Choice of the biaxial strain in the (001) plane for a prescribed mean nearest-neighbour distance of TaCo3Ru3W (P4mm)

We determine the biaxial strain in the (001) plane at which the mean nearest-neighbour distance of TaCo3Ru3W (P4mm) reaches 2.5962 Å within 0.0010 Å, using optB88-vdW calculations in CP2K. Calculations are available only at the following settings: -1.5, -0.75, 0, +0.75 and +1.5 %.

The first setting, 0 %, yields 2.6018 Å. The result so far is too high. Given that stretching a crystal usually moves its atoms apart, −1.5 % is chosen next and yields 2.5899 Å. From a straight line through the last two runs, the target lies at about −0.71 %. The run at −0.75 %, the closest available setting, gives 2.5963 Å. This agrees with the target within the tolerance. The search ends after three runs.